I ask at which share of Cl replaced by Br the lattice parameter a of BeCl2 (Ibam) reaches 5.3685 Å, within 0.0080 Å, and answer it with rev-vdW-DF2 calculations in VASP 6.6.1. For this question I am restricted to runs at 0, 25, 50, 75 and 100 %.

The first run, at 75 %, gives 5.3912 Å.

Too high. To find the direction I need a second point, and at 25 % I obtain 5.2323 Å.

The target lies between the results at 25 % and 75 %, so I run next at 50 %, between the two. It gives 5.3722 Å.

The result falls inside the tolerance, and I stop the search at this point.